Search over pressure for a target Fermi velocity in InBSbAs (Pmm2)

This section determines the pressure that gives InBSbAs (Pmm2) a Fermi velocity of 7.9 ×10⁵ m/s, within 0.1 ×10⁵ m/s, from r2SCAN calculations in VASP. The available settings are limited to 0, 1.5, 3 and 4.5 GPa.

A first run at 0 GPa gives a value of 7.1 ×10⁵ m/s. Since the first run starts from the edge of the range and gives too low a value, the search can only move one way. The run with 1.5 GPa follows and gives 7.3 ×10⁵ m/s.

We extend the step to 4.5 GPa, since the last change is in the right direction but insufficient. The result is 7.9 ×10⁵ m/s. This lies within the tolerance of the target, and the search ends here.